## Tuning the electron affinity of GeSn (zinc blende) through the thickness of a hydrogen-capped film with (110) faces

For GeSn (zinc blende), the thickness of a hydrogen-capped film with (110) faces is varied until the electron affinity reaches 3.716 eV within 0.030 eV. Each run is a PBEsol calculation in GPAW with local orbitals. No values are stored for settings other than 4.3, 6.5, 8.7 and 10.8 Å.

First, at 4.3 Å: 3.166 eV. With the first run at an extreme setting and a result below the target, there is no room to go further out. The search continues with 6.5 Å and obtains 3.474 eV. Still short of the target, though in the right direction. Going on to 8.7 Å gives 3.581 eV. Since the direction was right but the step too small, 10.8 Å comes next, with 3.733 eV. This is within the tolerance, so the search ends here.